## Screening crystals that contain iodine for a target density

Calculations with PBEsol+D3(BJ) in VASP 6.6.1, one candidate at a time, are used to find which of 8 crystals that contain iodine has a density of 4.1 g/cm³, allowing 0.1 g/cm³.

Each candidate comes with a known mean atomic mass, collected in the table below.

```
candidate                  mean atomic mass (u)
HgI (I4/mmm)                             163.75
LaI (NiAs type)                          132.91
KI (rock salt)                            83.00
Ba2IBrF2 (P4mm)                           86.58
CuI (Cmcm)                                95.22
GeI2 (CdI2 type)                         108.81
CsSnI3 (cubic perovskite)                126.46
CuI (P4/nmm)                              95.22
```

Earlier results for crystals that contain iodine offer a useful guide: among them, a higher mean atomic mass mostly goes with a higher density. That pattern shapes the choice of which candidate to try. The search starts with CuI (P4/nmm), which gives 6.8 g/cm³. That is too high, so the next candidate should have a lower mean atomic mass: KI, with 83.00 u. It gives 3.4 g/cm³. Drawing a straight line through the two latest results suggests a mean atomic mass of roughly 85.52 u. The nearest remaining candidate is Ba2IBrF2, at 86.58 u, which yields 5.6 g/cm³. After three runs, the search ends without a match. Judging by the results gathered so far and the rule that steered the search, the crystal we are looking for should have its mean atomic mass somewhere between 83.00 u and 86.58 u, yet none of the candidates still untried falls in that window. The nearest result came from KI, at 3.4 g/cm³.